Search over share of Hf replaced by Ta for a target formation energy in Hf8C5 (R-3m)

The task is to find the share of Hf replaced by Ta at which the formation energy of Hf8C5 (R-3m) reaches -0.8144 eV/atom, within 0.0100 eV/atom, using MACE-MPA-0 calculations in MACE. The available settings were limited to 0, 12.5, 62.5, 87.5 and 100 %.

The first run, at 62.5 %, gives -0.6946 eV/atom.
This is too high, and one run does not show which way to go, so a second run is made at 100 %. It gives -0.6058 eV/atom.
From a linear estimate through the last two runs, the target lies near 12 %, so the next run is at 12.5 %, the closest setting available. It gives -0.7903 eV/atom.
The last two runs, joined by a straight line, point to about 1 %. The run is made at 0 %, the nearest available setting, with a result of -0.8146 eV/atom.
Here the target of -0.8144 eV/atom is met within the tolerance, after four runs in total.